Among 13 crystals of space group F-43m, I wanted to find one with a density of 6.84 g/cm³, allowing 0.20 g/cm³. Rather than calculating all of them, I computed the density with PET-OMat-S in UPET for one candidate after another.

The candidates and their known mean atomic masses are as follows.

| candidate | mean atomic mass (u) |
|---|---|
| LiMgCdPd | 62.5 |
| SrCaTaRuO6 | 50.6 |
| LiInAuSn | 109.4 |
| KEuHfNbO6 | 55.8 |
| GaFe2Co | 60.1 |
| SnSiO4 | 35.1 |
| ZnRhIrGe | 108.3 |
| TaCo4Mo | 85.4 |
| FeCuIr4Se8 | 108.6 |
| Li2GaRh | 46.6 |
| Mn2CoSi | 49.2 |
| Mg2CdPb | 92.1 |
| BaSrMgTeO6 | 47.3 |

In earlier results for crystals of space group F-43m, the mean atomic mass and the density have mostly risen together, a higher mean atomic mass going with a higher density. I follow this trend in picking the next candidate.

The first candidate is ZnRhIrGe, with a density of 12.76 g/cm³. The result is above the target. Moving to a lower mean atomic mass, I took BaSrMgTeO6, at 47.3 u, which gives 5.84 g/cm³. A straight line through the last two results puts the target at a mean atomic mass of about 56.1 u. Of the remaining candidates, KEuHfNbO6 comes nearest, at 55.8 u, and it gives 6.75 g/cm³. That matches the target of 6.84 g/cm³, and the search among the crystals is complete.